Among 14 crystals that contain zinc, we look for one with a band gap of 1.81 eV within 0.10 eV, calculating candidates one at a time with PBEsol+D3 in GPAW. The calculations use structures previously relaxed with PBEsol. For all candidates, the mean atomic mass is known beforehand and listed below.

| candidate | mean atomic mass (u) |
|---|---|
| ZnCdSn2Sb4 (I-4) | 112.8 |
| Zn2C (antifluorite) | 47.6 |
| ZnS (zinc blende) | 48.7 |
| ZnHgPbTe3 (Imm2) | 142.7 |
| Mg2ZnO3 (P-3m1) | 27.0 |
| ZnSiO3 (R32) | 28.3 |
| ZnCdHg10Te12 (P1) | 154.8 |
| Mg2ZnO3 (C2/m) | 27.0 |
| Zn2CdHgS4 (Pm) | 71.5 |
| ZnGeN2 (Pna2_1) | 41.5 |
| Zn2CdHgSe4 (Pm) | 95.0 |
| ZnSO4 (F-43m) | 26.9 |
| ZnGeSn2N4 (I-4) | 53.9 |
| Mg4ZnCdO6 (P2/m) | 30.9 |

The choice uses the trend found earlier for crystals that contain zinc: a higher mean atomic mass mostly comes with a smaller band gap. We start with Zn2CdHgS4, whose band gap comes out as 0.79 eV. The value falls short of the target, so ZnGeN2, with a lower mean atomic mass of 41.5 u, comes next and gives 1.87 eV. It is thus the crystal sought, identified after two runs.